### Screening crystals that contain ruthenium by maximum zone-centre phonon frequency without LO shift

Among 9 crystals that contain ruthenium, which one reaches a maximum zone-centre phonon frequency without LO shift of 382.87 cm⁻¹ within 20.00 cm⁻¹? The maximum zone-centre phonon frequency without LO shift is calculated for a single candidate at a time, using PW91 in SIESTA. The table below gives the mean nearest-neighbour distance for each candidate, as obtained in earlier calculations.

```
candidate  structure  mean nearest-neighbour distance (Å)
AlRu2Mo      Heusler                                 2.66
NbRuO4          Cmmm                                 2.02
RuSi2       fluorite                                 2.47
RuWO4           Cmmm                                 1.97
GaRu       CsCl type                                 2.63
TiRu       CsCl type                                 2.67
NbRu6Mo       P4/mmm                                 2.72
Al2NiRu       P4/mmm                                 2.56
AlRu       CsCl type                                 2.61
```

Among crystals that contain ruthenium, a larger mean nearest-neighbour distance has mostly gone together with a lower maximum zone-centre phonon frequency without LO shift in earlier results. This helps us decide which candidate to try. The first candidate is NbRu6Mo, and its maximum zone-centre phonon frequency without LO shift comes out as 204.05 cm⁻¹. That is too low, so next comes a crystal with a smaller mean nearest-neighbour distance: Al2NiRu, whose mean nearest-neighbour distance is 2.56 Å. It gives 378.39 cm⁻¹. With this result inside the tolerance, the search has found its crystal after two runs.